Using Quantum ESPRESSO 7.5 with PBEsol, candidates among 16 crystals that contain lanthanum are calculated one by one until one has a degree of spin polarisation near the Fermi level of 30 %, within 4 %. Before these calculations, all structures had been relaxed using PBE.

Listed below is the mean atomic mass of every candidate, known in advance.

```
candidate          structure  mean atomic mass (u)
LaCoPO                P4/nmm                  61.2
LaCoO3      cubic perovskite                  49.2
La2Co3                  Cmce                  90.9
LaTiAl2O6             P4/mmm                  33.7
La3V3Tl2C2             P-4m2                 100.2
La2TiFeO6             P4/mmm                  47.8
KLaRu2Se6             P4/mmm                  85.4
LaMn2Ge2C             P4/mmm                  67.7
La2CoO4               I4/mmm                  57.2
LaYFe2O6              P4/mmm                  43.5
Ba2LaIrO6                R-3                  70.2
LaTaVO6                 P312                  51.9
La2CrO4               I4/mmm                  56.3
LaIrPb2O6                R-3                  84.2
LaFeO3      cubic perovskite                  48.6
LaMn2Si2              I4/mmm                  61.0
```

Among crystals that contain lanthanum, a higher mean atomic mass mostly goes with a lower degree of spin polarisation near the Fermi level, according to earlier results. The choice follows this.

Run 1 is La2TiFeO6. Result: 38 %. Since the value is too high, a crystal with a higher mean atomic mass is chosen next. This is LaTaVO6, with 51.9 u, and it gives 100 %. For LaTaVO6 the value went the wrong way. The mean atomic mass alone does not decide the outcome. To bring the value down, La2Co3 is chosen (mean atomic mass 90.9 u, higher). Result: 31 %. This crystal fits the target, and the search ends after three runs.